Which biaxial strain in the (111) plane gives Si5Ge3 (P-43m) the wanted density

The aim is to find the biaxial strain in the (111) plane at which Si5Ge3 (P-43m) has a density of 3.556 g/cm³, to within 0.010 g/cm³. Calculations use Tersoff in LAMMPS 22 Jul 2025. Runs are possible only at -2.4, -1.2, 0, +1.2 and +2.4 %, so the answer is limited to these settings.

A first run at −1.2 % yields 3.615 g/cm³. So far the result is too high. It is known that stretching a crystal usually lowers its density. This points to 0 % as the next setting, which yields 3.550 g/cm³.

The result is close enough to 3.556 g/cm³, and no further runs are needed. Between the calculated points, 3.556 g/cm³ itself would fall at roughly −0.11 %.